Among 10 crystals that contain chromium, which one has a maximum zone-centre phonon frequency without LO shift of 927.65 cm⁻¹ (within 10.00 cm⁻¹)? We compute candidates singly with PBEsol in CP2K.

Earlier calculations supply the mean nearest-neighbour distance for all candidates. We list them in the table below.

| candidate | structure | mean nearest-neighbour distance (Å) |
|---|---|---|
| HfNbCr2Mo4 | P4/mmm | 2.684 |
| CrAuO2 | R-3m | 2.008 |
| LiCrRu2 | Heusler | 2.500 |
| CrSi2 | P6_222 | 2.458 |
| Cr3Re | P4/mmm | 2.506 |
| CsLiCrO4 | F-43m | 1.931 |
| CrAgO2 | R-3m | 2.012 |
| LiCrO2 | R-3m | 2.028 |
| ZrCrN2 | P4/mmm | 2.191 |
| MnCrTe2 | Pmma | 2.802 |

Earlier results on crystals that contain chromium guide the search. In that group, crystals whose mean nearest-neighbour distance is larger mostly have a lower maximum zone-centre phonon frequency without LO shift. A first calculation for ZrCrN2 yields 565.54 cm⁻¹. That is too low, so we take a crystal with a smaller mean nearest-neighbour distance: CsLiCrO4, with 1.931 Å. It gives 933.69 cm⁻¹. The result satisfies the target 927.65 cm⁻¹, so the search ends here. It takes two runs.